The aim is to find, among 14 crystals that contain phosphorus, a crystal whose elastic constant C33 is 303 GPa to within 10 GPa. Candidates were calculated one after another using MACE-MPA-0 in MACE 0.3.16. Values of the mean nearest-neighbour distance from earlier calculations are available for all candidates and are shown in the table.

```
candidate   structure  mean nearest-neighbour distance (Å)
In4As3P           R3m                                 2.64
GaAlP2          P-4m2                                 2.38
AlIn2P2N         P3m1                                 2.30
Nb6As5P         P-62m                                 2.58
Al6P2C3          R-3m                                 2.09
ZrTaPC         P4/mmm                                 2.44
Ga4InSb4P         I-4                                 2.56
Cu3PTe4         I-42m                                 2.57
YPbPS          P4/mmm                                 2.88
Zn2AlPN4          I-4                                 1.80
Ga5AsP4           R3m                                 2.39
RbScPBr           R3m                                 2.89
GaIn4As2P3        R3m                                 2.57
In2AsP            R3m                                 2.61
```

The selection is guided by earlier results for crystals that contain phosphorus: in these, a larger mean nearest-neighbour distance mostly goes with a lower elastic constant C33. For Cu3PTe4, the first candidate, the calculated elastic constant C33 is 66 GPa. As the result falls short of the target, the search moves to a smaller mean nearest-neighbour distance. The next candidate, AlIn2P2N (2.30 Å), yields 146 GPa. The next candidate is Al6P2C3, selected for its smaller mean nearest-neighbour distance of 2.09 Å, since the previous value was too low. Its result is 297 GPa. The result falls within the tolerance, so this crystal is the one that was looked for, and the search ends after three runs.